Screening of crystals of space group Pmn2_1 that contain carbon for formation energy

Calculations with PBEsol in GPAW, made for one candidate at a time, are used to identify which of 8 crystals of space group Pmn2_1 that contain carbon has a formation energy of 0.219 eV/atom, within 0.010 eV/atom.

Values of the mean nearest-neighbour distance, taken from earlier calculations, are shown for every candidate in the table.

```
candidate	mean nearest-neighbour distance (Å)
SnGeSiC	2.1402
HgSiB2C	1.8913
HgGeB2C	1.9438
HgSnB2C	2.0012
TaVCN	2.1292
SiGe2C	2.0667
TaSiSnC	2.2002
ZnSiB2C	1.8391
```

Among crystals of space group Pmn2_1 that contain carbon, a larger mean nearest-neighbour distance has mostly gone with a lower formation energy in earlier results. The choice of candidate follows this. As a starting point, HgSiB2C is calculated, giving a formation energy of 0.431 eV/atom. Too high a result leads to HgGeB2C, a candidate with a larger mean nearest-neighbour distance (1.9438 Å). The calculation gives 0.522 eV/atom. For HgGeB2C, the result departs from the target instead of approaching it, so the mean nearest-neighbour distance alone does not decide the outcome. The search goes on. Since the result exceeds the target, the next candidate is SiGe2C, with a larger mean nearest-neighbour distance of 2.0667 Å. Its result is 0.221 eV/atom. Since its value falls within the tolerance, this crystal is the one sought.